### The pressure at which Li2CuAgS2 (P-6m2) reaches a target volume per atom

We search for the pressure that sets the volume per atom of Li2CuAgS2 (P-6m2) to 14.4 Å³ within 0.1 Å³. Each run uses PBEsol in VASP. Calculations are available only at 0, 4, 8 and 12 GPa.

The first run, at 0 GPa, gives 15.6 Å³. The current result is too high. It is known that pressure lowers the volume per atom. This points to 8 GPa, which yields 13.7 Å³. We draw a straight line through the last two results. It reaches the target at about 5.1 GPa. At 4 GPa, the nearest option, we obtain 14.4 Å³. It matches 14.4 Å³ within the tolerance. The search ends after three runs.